The task in this exercise is to find the strain along [100] under uniaxial stress that brings the density of TaNbP2 (Pmm2) to 8.964 g/cm³, to within 0.004 g/cm³, using PBEsol as implemented in Quantum ESPRESSO. Calculations are available only at the following settings: -1, -0.5, 0, +0.5 and +1 %.

The first run, at 0 %, gives 8.988 g/cm³. Recall that stretching a crystal usually lowers its density. The value so far being too high, the next run takes +1 %, and the result is 8.945 g/cm³. Next, a straight line through the two latest points suggests about +0.56 %. The nearest available choice, +0.5 %, yields 8.966 g/cm³. With this result inside the tolerance, the search ends after three runs.

Each run described so far appears in the following table, in order of execution.

| strain (%) | density (g/cm³) |
|---|---|
| 0 | 8.988 |
| 1 | 8.945 |
| 0.5 | 8.966 |